The pressure at which HfO2 (rutile) reaches a target band gap

We look for the pressure that brings the band gap of HfO2 (rutile) to 6.94 eV within 0.01 eV, using GLLB-SC in GPAW 26.7.0. The structures come from a prior relaxation with PBE. Runs are possible at 0, 3, 6 and 12 GPa, and at no other setting.

A first run at 0 GPa returns 6.89 eV. The first run uses the extreme setting and gives a value that is too low. Only settings on one side remain, so the search moves to 3 GPa, which gives 6.94 eV. With this run the target 6.94 eV is met within the tolerance. The search is complete after two runs.